For Si2GeSnO8 (Cmmm), which biaxial strain in the (001) plane gives a band gap of 2.679 eV, to within 0.020 eV? Calculations with SCAN, run in VASP, will tell us. The crystal structures had been relaxed with PBE before these calculations were carried out. Calculations are possible at -1.6, -0.8, 0, +0.8 and +1.6 %, but not at any setting in between.

At -1.6 %, the first calculation gives 3.034 eV. At the extreme setting the value is too high. With no setting further out to try, the search has to continue on the opposite side, and 0 % is the next candidate. Its result is 2.788 eV.

A straight line through the last two runs reaches the target at about +0.71 %. The nearest available setting is +0.8 %, which gives 2.677 eV. The target of 2.679 eV is met within the tolerance, and the search ends here.

For reference, all of the runs are collected in the following table in the order they were made.

| strain (%) | band gap (eV) |
|---|---|
| -1.6 | 3.034 |
| 0 | 2.788 |
| 0.8 | 2.677 |